Among 9 crystals with the half-Heusler structure that contain tin, I want the one whose maximum zone-centre phonon frequency without LO shift comes to 180 cm⁻¹ within 3 cm⁻¹. The maximum zone-centre phonon frequency without LO shift is calculated with PBEsol in GPAW 26.7.0, candidate by candidate. Table of volume per atom for the candidates, taken from earlier calculations:

```
candidate,volume per atom (Å³)
LiMgSn,21.410
LuZnSn,22.058
TaCoSn,17.050
MgAgSn,22.212
ZrNiSn,18.579
MgZnSn,21.330
ScCuSn,19.347
LuCdSn,25.438
InNiSn,19.189
```

In earlier results for crystals with the half-Heusler structure that contain tin, volumes per atom and maximum zone-centre phonon frequencies without LO shift mostly move in opposite directions, a larger volume per atom with a lower maximum zone-centre phonon frequency without LO shift. That guides which candidate I try. The first crystal I calculate is MgZnSn, with a maximum zone-centre phonon frequency without LO shift of 202 cm⁻¹. Since the value is too high, I pick LuZnSn, whose volume per atom is larger at 22.058 Å³. Result: 180 cm⁻¹. That is the one. I stop here.